Among 10 crystals that contain titanium, we searched for one with an effective electron mass of 1.32 mₑ, within 0.04 mₑ, calculating the effective electron mass with SCAN in VASP for one candidate at a time. All calculations used structures previously relaxed with PBEsol. Values of the band gap from earlier calculations were available for all candidates and are given below.

```
candidate      structure  band gap (eV)
NaTiSnBiO6            R3            2.6
Ba3HfTi2O9         P-3m1            2.6
Sr2HfTiO6           Pmm2            2.8
KTiBiO4           P4/nmm            2.6
HfTi3O8             C222            2.7
HfTiSnPbO6         F-43m            2.5
Zr2HfTiPb4O12       Amm2            2.6
BaSrTiPbO6            Cm            2.0
HfTiPb2O6            R3m            3.0
TiO2            fluorite            1.6
```

Previous results on crystals that contain titanium showed the band gap and the effective electron mass mostly rising together, those with a larger band gap having a larger effective electron mass. This guided the search.

First, 0.32 mₑ was obtained for Zr2HfTiPb4O12. To raise the result, we selected HfTiPb2O6, whose band gap of 3.0 eV was larger, and obtained 1.30 mₑ. This value fell within the tolerance, so the crystal was accepted and the search was concluded.